Target: a volume per atom of 12.05 Å³ ± 0.01 Å³ for Hf5NbC3N3 (P3m1). Setting varied: biaxial strain in the (0001) plane. Method: CHGNet 0.3.0 in the chgnet package. Runs are available only at -0.5, 0, +0.5 and +1 %.

At −0.5 %, the starting point, the result is 11.90 Å³.

Because stretching a crystal usually gives it more volume, a value that is too low calls for a move toward 0 %. That run gives 11.96 Å³.

The last step went the right way but not far enough, so the next run is at +0.5 %. It gives 12.00 Å³.

The last two results, joined by a straight line, point to about +1.13 %. We run the nearest available setting, +1 %, and obtain 12.05 Å³.

This is within the tolerance, and the search ends.